### Finding a crystal with a target minimum direct gap among crystals that contain nitrogen

Here we search among 12 crystals that contain nitrogen for a crystal with a minimum direct gap of 1.72 eV, give or take 0.06 eV. Each candidate is calculated separately with optB88-vdW in SIESTA. Before these calculations, the crystal structures had already been relaxed with a different method, PBE+D3(BJ).

The following table lists the candidates together with their mean atomic mass, which is already known.

```
candidate	structure	mean atomic mass (u)
AlGa3B4P4N4	P-6m2	28.7
AlGaBN3	P6_3mc	24.9
GaB3PN3	Pmm2	21.9
AlB7N8	P-6m2	13.4
AlB3PN3	P3m1	16.6
CuH4C5SN3	P2_1	14.4
AlB7N8	Cmm2	13.4
SiGeN2	P3m1	32.2
ScB7N8	Cmm2	14.5
LaNbN2Cl2	R3m	55.1
InB7N8	Cmm2	18.9
AlB5N6	P-6m2	13.8
```

To choose among the candidates, we rely on earlier results for crystals that contain nitrogen. In those, a higher mean atomic mass has mostly been accompanied by a smaller minimum direct gap.

Our first choice is ScB7N8. Its minimum direct gap turns out to be 2.35 eV. Since the result is too high, the next candidate should have a higher mean atomic mass. GaB3PN3, at 21.9 u, gives 1.73 eV. With this result we have found the crystal we were after, and no further calculations are needed. In total, the search for 1.72 eV took two runs.